**Finding the biaxial strain in the (10-10) plane at which Mg3Sb2 (P-3m1) reaches a target volume per atom**

Here the task is to tune the biaxial strain in the (10-10) plane until the volume per atom of Mg3Sb2 (P-3m1) is 26.20 Å³, within 0.05 Å³. The runs are done with PW91 in SIESTA. In this exercise, calculations are limited to -3, -2, -1 and 0 %.

We start at 0 % and get 26.92 Å³.

So far the value is too high. Since stretching a crystal usually gives it more volume, the next run uses -2 %, which gives 26.34 Å³.

We are closer now, but still short of the target. Going further to -3 % gives 26.08 Å³.

Between -3 % and -2 % there is no other setting to try, and the target of 26.20 Å³ falls between their results. Neither result is within the tolerance. We report -3 % as the closest, with 26.08 Å³, and note that a straight line between the two results crosses 26.20 Å³ at about -2.5 %.